The task is to find, among 10 crystals of the NiAs type, a crystal whose elastic constant C33 is 250 GPa within 10 GPa. The calculations use MACE-MPA-0 in MACE. They are done one candidate at a time. For each candidate, earlier calculations provide the mean nearest-neighbour distance. These values are collected below.

| candidate | mean nearest-neighbour distance (Å) |
|---|---|
| AlAs | 2.65 |
| NiS | 2.38 |
| MoN | 2.17 |
| MgTe | 2.99 |
| TiN | 2.11 |
| PtSb | 2.79 |
| PdS | 2.56 |
| SmY | 3.57 |
| NiTe | 2.68 |
| NiSe | 2.51 |

For crystals of the NiAs type, mean nearest-neighbour distance and elastic constant C33 tend to move in opposite directions. A larger mean nearest-neighbour distance mostly means a lower elastic constant C33. This trend steers the search.

We start with PtSb. The result is 224 GPa. Below the target, so we move to a smaller mean nearest-neighbour distance. NiTe (2.68 Å) yields 138 GPa. The rule of thumb does not hold for NiTe. Its result moved away from the target. Clearly, the mean nearest-neighbour distance is not the only factor. We are below the target. We pick a crystal with a smaller mean nearest-neighbour distance. That is NiS, with 2.38 Å, and it gives 246 GPa. That crystal meets the target of 250 GPa. The search ends after three runs.